Dependence of the band gap of AlGa5P6 (Pm) on share of Ga replaced by In

The question is at which share of Ga replaced by In the band gap of AlGa5P6 (Pm) comes to 2.1 eV to within 0.1 eV. It is answered by calculations with HSE06@PBE in GPAW. The structures used here come from an earlier relaxation carried out with PBE. Only the settings 0, 40, 60, 80 and 100 % are available for the calculations.

At 40 % the first result is 1.8 eV. The result lies below the target. A single run cannot indicate the direction of change, so a second is made at 80 %, returning 1.5 eV. Wrong direction, reversed. Next run at 0 %: 2.3 eV. No setting meets the tolerance. The target of 2.1 eV lies between the results for the neighbouring settings 0 % and 40 %, but neither result is close enough. The nearer is 0 %, with 2.3 eV. A straight line between the two results reaches the target at about 16 %.